The goal is a strain normal to the plane of −1.492 % for HfO2 (P2_1/c), with a tolerance of 0.200 %, and the setting we vary is the biaxial strain in the (001) plane. Each run is a PW91 calculation in SIESTA. We can only run the calculation at a fixed set of settings, namely -2, -1, +1 and +2 %.

At +1 %, the first calculation comes out at −0.803 %. The value so far is too high. We know that a crystal that is stretched in a plane usually gets thinner across it, so the next setting should lie on the side that corrects this. That points to +2 %, which gives −1.565 %. So the result falls within the tolerance, and the search is finished after two runs. For exactly −1.492 %, interpolation between the runs gives a setting of about +1.90 %.